### Choice of a crystal with a prescribed Debye temperature from crystals that contain antimony

This section looks among 17 crystals that contain antimony for one whose Debye temperature lies within 4 K of 296 K. Each candidate was calculated in turn with PET-MAD-S 1.6+D3(BJ) in UPET.

The search draws on the known mean atomic mass of each candidate, given in this table.

```
candidate	structure	mean atomic mass (u)
Al6SbAs4P	C222	51.19
Al2Ga3Sb3As2	Imm2	77.83
TaNbSb2	Imm2	129.34
AlGa2InSb4	P3m1	96.04
ScAg2SbS4	P2/m	63.84
Al4GaSb5	R3m	78.65
AlSb	wurtzite	74.37
KSbS2	R-3m	56.24
Ga2In2Sb2AsP	P1	89.81
Al2Ga3InSb6	Cm	92.38
Ga2InSb3	Imm2	103.26
Al2Ga2InSb5	Cm	91.70
Al2SbAs	P-4m2	62.66
Ga4SbAsP2	I-4	67.19
In3SbAsP	Pm	95.35
Ga3In3Sb2As2P2	Pmn2_1	84.08
Al3GaSbAs3	R3m	62.15
```

The choice was guided by earlier results for crystals that contain antimony, in which a higher mean atomic mass mostly came with a lower Debye temperature.

A first calculation for Al4GaSb5 gave 263 K.

To bring the value up, I chose ScAg2SbS4, whose mean atomic mass is lower at 63.84 u. Its result was 241 K.

Against expectation, ScAg2SbS4 moved the value away from the target, and the mean atomic mass is therefore not the whole story. As the result was below the target, the next candidate needed a lower mean atomic mass. Al6SbAs4P, with 51.19 u, gave 378 K.

A straight line through the last two results put the target at a mean atomic mass of about 58.76 u. Of the remaining candidates, KSbS2 came nearest (56.24 u) and gave 297 K.

This crystal is the one that was sought, and the search ended after four runs.